Finding the biaxial strain in the (001) plane that gives Si2GeC (P-4m2) the in-plane stress I want

Which biaxial strain in the (001) plane brings the in-plane stress of Si2GeC (P-4m2) to -3.23 GPa, within 0.40 GPa, can be answered with PBE calculations in VASP 6.6.1, and that is what was done here. Keep in mind that the available settings are limited to -2, -1, +1 and +2 %.

Starting at +2 %, the calculation yields 3.03 GPa. Because more stretching needs more tensile stress, a result that is too high points toward +1 %. Running that setting gives 1.46 GPa. A linear estimate from the last two results points to roughly -2.0 %. Running at -2 %, the nearest setting to that, gives -4.06 GPa. With the target bracketed by -2 % and +1 %, a run at -1 % between them comes out at -2.22 GPa. Both -2 % and -1 % were run, and the target of -3.23 GPa sits between their results, but neither is close enough to count. Of the two, -2 % is closer at -4.06 GPa. Drawing a straight line between the two results gives an estimate of about -1.5 %.